# Matching a target density in Zn4Se3S (P-43m) by varying the share of Se replaced by Te

The density of Zn4Se3S (P-43m) is to be brought to 5.388 g/cm³, within 0.020 g/cm³. The required share of Se replaced by Te is found by runs with PBEsol, done in VASP. The runs are limited to 0, 33.3, 66.7 and 100 %.

A first run at 33.3 % gives 5.251 g/cm³.

This result is too low. To find the direction, a second run is needed. At 100 %, it gives 5.487 g/cm³.

A straight line through the last two runs reaches the target at about 72 %. The nearest available setting is 66.7 %. It gives 5.378 g/cm³.

The tolerance is met, so no further runs are needed.